At which biaxial strain in the (100) plane does the density of HfO2 (P2_1/c) reach 10.38 g/cm³, within 0.01 g/cm³? Calculations with PBEsol in SIESTA answer this. Runs could be performed at -1.5, -1, -0.5 and 0 % and at no other settings.

Starting at 0 %, the value obtained is 10.25 g/cm³.

Here the value was too low, and stretching a crystal usually lowers its density. The next setting chosen on that basis was −1 %, giving 10.39 g/cm³.

That result is within the tolerance, and no further runs were needed.

For exactly 10.38 g/cm³, interpolation between the runs suggests about −0.929 %.